Among 12 crystals that contain tungsten, we look for one with a shear modulus of 38.83 GPa within 2.00 GPa, calculating candidates one at a time with PET-MAD-S 1.6+D3(BJ) in UPET 0.3.1.

The volume per atom of each candidate, known from earlier calculations, is listed below.

<table>
<tr><th>candidate</th><th>volume per atom (Å³)</th></tr>
<tr><td>WMoSe2S2 (P-6m2)</td><td>19.155</td></tr>
<tr><td>W4TeS7 (Cm)</td><td>19.061</td></tr>
<tr><td>W2SnSe2S4 (Cm)</td><td>20.635</td></tr>
<tr><td>WMoTe4 (P-6m2)</td><td>25.722</td></tr>
<tr><td>W2Mo2TeSe7 (P3m1)</td><td>21.296</td></tr>
<tr><td>Cu2WSe2S2 (Cmm2)</td><td>22.655</td></tr>
<tr><td>Cu2WSe2S2 (Fmm2)</td><td>22.221</td></tr>
<tr><td>W3MoTe4Se4 (Pmm2)</td><td>23.385</td></tr>
<tr><td>WO2 (P6_3/mmc)</td><td>11.767</td></tr>
<tr><td>W3MoS6O2 (Cm)</td><td>16.646</td></tr>
<tr><td>Cs2NbW2SbO12 (C2/m)</td><td>15.324</td></tr>
<tr><td>W3MoO8 (Imm2)</td><td>11.741</td></tr>
</table>

For crystals that contain tungsten, earlier results indicate that the shear modulus is mostly lower where the volume per atom is larger. This guides the choice.

The search begins with W2SnSe2S4, with a shear modulus of 30.52 GPa. A smaller volume per atom should raise the result, so W4TeS7 (19.061 Å³) is calculated next, giving 34.50 GPa. Linearly, the last two results point to a volume per atom of about 17.349 Å³. Among the remaining candidates, W3MoS6O2 (16.646 Å³) is closest. It gives 37.57 GPa. This result is within tolerance of the target, so this is the crystal sought.